## The biaxial strain in the (001) plane at which Nb3W3C2N4 (Cm) reaches a given volume per atom

Using SevenNet-0 in SevenNet, we look for the biaxial strain in the (001) plane that gives Nb3W3C2N4 (Cm) a volume per atom of 10.831 Å³, within 0.006 Å³. Calculations are available only at the following settings: 0, +0.75, +1.5 and +2.25 %.

Starting at +0.75 %, we find 10.865 Å³.

The value so far is too high. Since stretching a crystal usually gives it more volume, the next setting lies on the side that corrects this, and it is 0 %. It gives 10.832 Å³.

This lies within the tolerance of the target, so the search ends after two runs.